# Finding the pressure that gives IrO2 (rutile) a chosen lattice parameter c

For IrO2 (rutile), we look for the pressure that gives a lattice parameter c of 3.1625 Å, to within 0.0005 Å. Each run is a PBEsol calculation in VASP. Only the settings 0, 1.5, 3 and 6 GPa are open to calculation, and no values in between can be tried.

Our first calculation is made at 0 GPa. It gives 3.1649 Å. So far the value is too high. Physics gives a clear hint here: pressure usually shortens the lattice parameters. Following that hint, we move to 1.5 GPa and obtain 3.1624 Å. This is within the tolerance, and the search ends here after two runs. For exactly 3.1625 Å, interpolation between the runs suggests a setting of about 1.44 GPa.